## Biaxial strain in the (11-20) plane as a control on the minimum direct gap of MoSe2 (P6_3/mmc)

At which biaxial strain in the (11-20) plane would the minimum direct gap of MoSe2 (P6_3/mmc) come to 1.39 eV, within 0.01 eV? We answered this with LDA runs in Elk. Before these calculations, the crystal structures were relaxed with HSE06+D3. Runs were possible only at -3, -1.5, 0, +1.5 and +3 %.

We started at 0 %, which gave 1.49 eV. The result exceeded the target. To find the direction, a second run followed at +3 %, which gave 1.39 eV. This met the target of 1.39 eV within the tolerance after two runs in total.